Calculations with AM05 in VASP were run on one candidate at a time to find which of 13 crystals that contain tantalum had a density of states near the Fermi level of 0.44 states/eV per atom, within 0.04 states/eV per atom. These calculations started from structures that had already been relaxed with PBEsol. Each candidate is listed below with its mean atomic mass, which was known before the search.

```json
[
  {"candidate": "Ta2NbGe6", "structure": "C222", "mean atomic mass (u)": 99},
  {"candidate": "Ti2TaMoSi4", "structure": "Pmm2", "mean atomic mass (u)": 61},
  {"candidate": "TaMn3Zn4", "structure": "Cmmm", "mean atomic mass (u)": 76},
  {"candidate": "TaW", "structure": "Cmmm", "mean atomic mass (u)": 182},
  {"candidate": "TaCoIr", "structure": "Imma", "mean atomic mass (u)": 144},
  {"candidate": "TaCrN2", "structure": "Cm", "mean atomic mass (u)": 65},
  {"candidate": "Zr2TaMoSi4", "structure": "Pmm2", "mean atomic mass (u)": 71},
  {"candidate": "TiTaSiGe", "structure": "Pmmm", "mean atomic mass (u)": 82},
  {"candidate": "TaNbB2", "structure": "Amm2", "mean atomic mass (u)": 74},
  {"candidate": "TaSi3C4", "structure": "Pm", "mean atomic mass (u)": 39},
  {"candidate": "TaWC", "structure": "P3m1", "mean atomic mass (u)": 126},
  {"candidate": "TaNb", "structure": "Cmmm", "mean atomic mass (u)": 137},
  {"candidate": "TaV2MoSi4", "structure": "Pmm2", "mean atomic mass (u)": 61}
]
```

Among crystals that contain tantalum, a higher mean atomic mass had mostly gone with a higher density of states near the Fermi level in earlier results, and the choice was guided by this.

For the first candidate, TaSi3C4, the calculated density of states near the Fermi level was 0.22 states/eV per atom.

The result was below the target, so the next candidate had a higher mean atomic mass. This was TaCrN2 (65 u), which gave 0.65 states/eV per atom.

Being too high, the value called for a crystal with a lower mean atomic mass. Ti2TaMoSi4, at 61 u, was chosen and gave 0.44 states/eV per atom.

With a result within the tolerance around the target of 0.44 states/eV per atom, this crystal was taken as the match after three runs.